Search over biaxial strain in the (0001) plane for a chosen mean nearest-neighbour distance of GaBP2 (P3m1)

Question: at which biaxial strain in the (0001) plane does the mean nearest-neighbour distance of GaBP2 (P3m1) reach 2.054 Å, within 0.001 Å? I answer it with LDA calculations in CP2K 2026.2. My calculations are restricted to -1, 0, +1 and +2 %, so the answer has to come from those runs.

At 0 % the first run gives 2.062 Å.

The last result is too high, and stretching a crystal usually moves its atoms apart. I therefore chose -1 % as the next setting. Result: 2.054 Å.

That is inside the tolerance, and I need no further runs.